## Which share of Ag replaced by Na gives Ag2GeS3 (Cmc2_1) the required longitudinal speed of sound

The task is to find the share of Ag replaced by Na at which the longitudinal speed of sound of Ag2GeS3 (Cmc2_1) reaches 4.29 km/s, within 0.03 km/s. MACE-MPA-0 calculations in MACE 0.3.16 provide the answer. The available runs cover 25, 50, 75 and 100 % and no settings in between.

We start at 75 % and obtain 3.97 km/s. The value falls short of the target. A single run gives no direction, so we try 25 % next and get 3.72 km/s. The last step goes the wrong way, so the next run moves to the other side, 100 %. It gives 4.31 km/s. That result meets the tolerance, and the search ends after three runs.

The following table collects all runs from this study in the order they were carried out.

```
share replaced (%),longitudinal speed of sound (km/s)
75,3.97
25,3.72
100,4.31
```